The question addressed here is what biaxial strain in the (100) plane gives HfSeS (P2/m) a density of 6.74 g/cm³, to within 0.03 g/cm³. Each step is a calculation with MACE-MPA-0+D3(BJ), carried out in MACE. The available settings are limited to -3, -1.5, 0, +1.5 and +3 %.

The search begins at 0 %, which yields 7.08 g/cm³.

The value so far is too high. Since stretching a crystal usually lowers its density, the next run used +3 %, which gave 6.76 g/cm³. This meets the target within the tolerance, and the search finished after two runs.